Finding the biaxial strain in the (0001) plane that gives BaTiO3 (R3m) a chosen density

Our task is to find the biaxial strain in the (0001) plane at which BaTiO3 (R3m) has a density of 5.47 g/cm³, within 0.03 g/cm³. Calculations with MACE-MPA-0, run in MACE 0.3.16, will answer it. We can carry out runs at -3, -1.5, 0, +1.5 and +3 % and at no other settings.

We begin at 0 % and obtain 5.74 g/cm³. So far the value is too high. Physics gives a clear hint here: stretching a crystal usually lowers its density. Following that hint, we move to +1.5 % and obtain 5.60 g/cm³.

By a straight-line estimate from the two latest runs, we need about +2.9 %. The closest setting is +3 %, which gives 5.45 g/cm³. We have our answer: +3 %, giving 5.45 g/cm³. It took three runs to get there.